### Control of band gap in Na2WO4 (spinel) by pressure

The objective is a band gap of 7.719 eV for Na2WO4 (spinel), to within 0.008 eV, by adjusting the pressure. Each run is a GLLB-SC calculation in GPAW 26.7.0. All crystal structures had been relaxed with PBE before the present calculations were made. Calculations are available only at the following settings: 0, 5, 10 and 20 GPa.

The starting point is 0 GPa. The result there is 7.586 eV.

The first run used the setting at one end of the available range, and its result was too low. Only settings on one side therefore remain, and the next run uses 10 GPa. It gives 7.724 eV. This is within the tolerance of the target, and the search ends.